Which biaxial strain in the (001) plane brings the band gap of Mg3Zn3Se5S (Cm) to 1.69 eV, within 0.01 eV, can be answered with LDA calculations in SIESTA 5.4.2, and that is what was done here. We can run the calculation at 0, +0.75, +1.5 and +2.25 % and at no other setting.

Starting at +1.5 %, the calculation yields 1.58 eV. That is lower than wanted. To find out in which direction to move, a second run was done at 0 %, with the result 1.75 eV.

A linear estimate from the last two results points to roughly +0.53 %. Running at +0.75 %, the nearest setting to that, gives 1.69 eV. The result is within the tolerance, which ends the search after three runs.